Goal: a density of 4.379 g/cm³ for AlGa4AsP4 (Cm), within 0.030 g/cm³, by tuning the share of Ga replaced by In. Calculations: PET-OMat-S+D3(BJ) in UPET. Runs are possible at 0, 25, 50, 75 and 100 % and at no other setting.

Run 1 at 75 %: 4.479 g/cm³. That is too high, and one run does not tell me which way to go, so I made a second run at 100 %. It gives 4.574 g/cm³. The linear estimate from the last two runs is about 49 %. I used 50 %, the closest setting, and got 4.364 g/cm³. Good enough: the result is within tolerance, and I made three runs in total.